# Ga3AlAs4 (P3m1): finding the right strain along [0001] under uniaxial stress for a target density

So for Ga3AlAs4 (P3m1), we're looking for the strain along [0001] under uniaxial stress where the density comes out at 4.805 g/cm³, within 0.006 g/cm³. The runs are r2SCAN, done in VASP 6.6.1. We can't pick any setting we like. We can run at 0, +1.2, +2.4 and +3.6 %, and only there.

First run: 0 %. Result: 4.881 g/cm³. Right now we are too high. Here is the physics: stretching a crystal usually lowers its density. That points to +2.4 %. The result is 4.801 g/cm³.

This one is within the tolerance. So we are finished. It took two runs. Interpolated between the runs, the setting for exactly 4.805 g/cm³ is about +2.28 %.